A crystal with the chosen Young's modulus among crystals of space group P-6m2 that contain silver

This entry searches 8 crystals of space group P-6m2 that contain silver for one with a Young's modulus of 60.75 GPa, allowing 3.00 GPa. I calculate candidates in turn with SevenNet-0, using SevenNet. Below, the candidates are listed with their formation energy, taken from earlier calculations.

```
candidate  formation energy (eV/atom)
Al5CuAg                        −0.046
AlCo2Ag                         0.101
Al2CuAg                        −0.094
Sc4AgPb                        −0.306
Tl2AgAuO4                      −0.505
Co2CuAg                         0.328
Ag4B3C                          0.394
Co3Ag5Ru2                       0.174
```

Among crystals of space group P-6m2 that contain silver, the formation energy and the Young's modulus have mostly risen together in earlier results: where the formation energy is higher, the Young's modulus is usually higher. The search uses this as a guide.

Starting with Sc4AgPb, the Young's modulus is 24.49 GPa. The result is below the target. I turn to a crystal with a higher formation energy, Al5CuAg (−0.046 eV/atom), which gives 58.88 GPa. With this, the crystal that meets the target of 60.75 GPa is found, and the search ends.